The task is to find the biaxial strain in the (0001) plane at which the maximum atomic spin moment of TiCrN2 (P-3m1) reaches 2.19 μB, within 0.01 μB. Calculations with PBEsol in GPAW answer this. Calculations are available only at -1, -0.5, 0, +0.5 and +1 %.

Run 1 is at −1 % and gives 2.10 μB. The first run used an extreme setting. Its value was too low. Only settings on one side remain. The next run uses 0 %. It gives 2.19 μB. This is within the tolerance. The search ends here.